Search among crystals that contain titanium for a target density of states near the Fermi level

Goal: among 13 crystals that contain titanium, a crystal with a density of states near the Fermi level of 0.46 states/eV per atom (within 0.03 states/eV per atom). Each candidate was run singly with r2SCAN in GPAW. For each candidate the mean nearest-neighbour distance had been calculated before. The table gives these values.

| candidate | structure | mean nearest-neighbour distance (Å) |
|---|---|---|
| TiVCN | R3m | 2.0870 |
| TiTaW2Si4 | Pmm2 | 2.5604 |
| Ti2FeCoSb2 | R3m | 2.5471 |
| Ti2CuRu | P4/mmm | 2.6499 |
| TiMo | C2/m | 2.6029 |
| LaTiSO2 | P4/mmm | 2.2398 |
| TiMo | Cmmm | 2.6634 |
| TiC | P6_3/mmc | 2.0817 |
| TiAl3 | C2/m | 2.7656 |
| TiNb4Ru5 | P4/mmm | 2.7149 |
| Ti3TaW4 | Cmmm | 2.7281 |
| TiVSi2Ge2 | C2 | 2.5386 |
| Ti2TaPd3Ge3 | Amm2 | 2.5513 |

The next candidate was chosen using earlier results for crystals that contain titanium, in which a larger mean nearest-neighbour distance mostly came with a higher density of states near the Fermi level.

First candidate: TiC. Its density of states near the Fermi level came out as 0.10 states/eV per atom. The last result was below the target. Next was LaTiSO2, chosen for its larger mean nearest-neighbour distance of 2.2398 Å, and it gave 0.38 states/eV per atom. Result too low. Moved to a larger mean nearest-neighbour distance with TiVSi2Ge2 (2.5386 Å): 0.34 states/eV per atom. The result for TiVSi2Ge2 moved away from the target, against the rule of thumb, so the mean nearest-neighbour distance was not all that counted. The search went on. Result too low. Moved to a larger mean nearest-neighbour distance with TiMo (C2/m) (2.6029 Å): 1.07 states/eV per atom. Result too high. Moved to a smaller mean nearest-neighbour distance with Ti2FeCoSb2 (2.5471 Å): 0.48 states/eV per atom. The value fell within the tolerance, so the search ended with this crystal.